# Ti5C2N3 (C2/m): the biaxial strain in the (001) plane required for a given volume per atom

The biaxial strain in the (001) plane at which the volume per atom of Ti5C2N3 (C2/m) reaches 10.015 Å³, within 0.010 Å³, was determined by calculations with PBE in CP2K. The answer has to be looked for among 0, +0.5, +1 and +1.5 %, since runs are possible at these settings only.

The first run, at +0.5 %, gave 9.870 Å³. Because the result so far was too low and stretching a crystal usually gives it more volume, +1 % was chosen next. It gave 9.944 Å³. By a linear estimate through the last two runs, about +1.48 % would be needed. At +1.5 %, the nearest setting available, 10.020 Å³ was obtained. This lies within the tolerance, and the search was stopped after three runs.